We look for the biaxial strain in the (0001) plane at which the mean nearest-neighbour distance of Ba3SrNb2O9 (P6_3/mmc) reaches 2.1571 Å, within 0.0006 Å, using r2SCAN in VASP 6.6.1. Only the settings -2.25, -1.5, -0.75 and 0 % are available for runs.

At 0 %, the first result is 2.1584 Å. So far the result is too high. Given that stretching a crystal usually moves its atoms apart, -1.5 % is the natural next step, and it gives 2.1521 Å. The results at -1.5 % and 0 % enclose the target, so -0.75 % comes next and yields 2.1552 Å. No setting reaches the target. -0.75 % and 0 % are neighbours, and 2.1571 Å lies between their results, yet neither falls within the tolerance. The closest is 0 %, with 2.1584 Å, and a straight line between the two results meets the target at about -0.30 %.